A worked search: matching a target longitudinal speed of sound among crystals that contain yttrium

Here we search 10 crystals that contain yttrium for one with a longitudinal speed of sound of 4.0 km/s, with a tolerance of 0.2 km/s. Each step is a PET-MAD-S 1.6 calculation in UPET for a single candidate. Before we start, it helps to look at the mean nearest-neighbour distance of each candidate, which is known from earlier calculations.

| candidate | structure | mean nearest-neighbour distance (Å) |
|---|---|---|
| YCd | CsCl type | 3.2369 |
| Y2GaBSb4 | Pm | 2.5662 |
| LuYAgOs | F-43m | 2.9954 |
| YZn | CsCl type | 3.0902 |
| YTaC2 | R-3m | 2.3216 |
| YSc2N3 | P-3m1 | 2.2981 |
| YAlN2 | P4/mmm | 2.2883 |
| YRe2GeC | Cmcm | 2.2064 |
| Li2LaYCu4P4 | P-3m1 | 2.4886 |
| YHg | CsCl type | 3.2180 |

A useful pattern from earlier results: among crystals that contain yttrium, a larger mean nearest-neighbour distance mostly comes with a lower longitudinal speed of sound. We will use this as a guide. First up is YRe2GeC, for which we obtain 5.0 km/s. To bring the value down toward the target, we try Li2LaYCu4P4, with a larger mean nearest-neighbour distance of 2.4886 Å. The result is 5.3 km/s. This is a reminder that a rule of thumb can fail: Li2LaYCu4P4 took us further from the target. The mean nearest-neighbour distance is not the only factor, so we keep searching. We are above the target, so we go to LuYAgOs, whose mean nearest-neighbour distance of 2.9954 Å is larger. This gives 3.5 km/s. The result is below the target. Following the rule of thumb, we move to a smaller mean nearest-neighbour distance and choose Y2GaBSb4 (2.5662 Å), which gives 4.2 km/s. This crystal matches the target closely enough, and the search is complete.